# Finding a crystal with a chosen work function among films that contain bismuth

This section searches 9 films that contain bismuth for a work function of 4.6 eV, with a tolerance of 0.1 eV. The work function is calculated for each candidate in turn, with PBEsol in GPAW. Earlier calculations provide the mean nearest-neighbour distance for all candidates, shown in the table.

| candidate | crystal structure | film | mean nearest-neighbour distance (Å) |
|---|---|---|---|
| Na3Bi(10-10) | P6_3/mmc | 14.0 Å | 3.038 |
| LiBi(110) | P4/mmm | 16.5 Å | 3.074 |
| InBi(001) | P4/nmm | 4.9 Å | 3.059 |
| PbBi(110) | P4/mmm | 9.8 Å | 3.328 |
| Au3Sn2Bi(110) | – | 15 Å, Bi at the surface | 2.994 |
| Ga2BiAs(11-20) | R3m | 6.4 Å | 2.537 |
| MnBi(10-10) | NiAs type | 7.3 Å | 2.741 |
| NaBi(110) | P4/mmm | 7.2 Å | 3.361 |
| BiAs(100) | C2/m | 10.8 Å | 2.704 |

Earlier results for films that contain bismuth show that those with a larger mean nearest-neighbour distance mostly have a smaller work function. This guides the choice of the next candidate. For the first candidate, BiAs(100), the result is 4.3 eV. That is too low, so a crystal with a smaller mean nearest-neighbour distance comes next: Ga2BiAs(11-20), whose mean nearest-neighbour distance is 2.537 Å. It gives 4.6 eV. This crystal is the one that was looked for, so the search ends after two runs.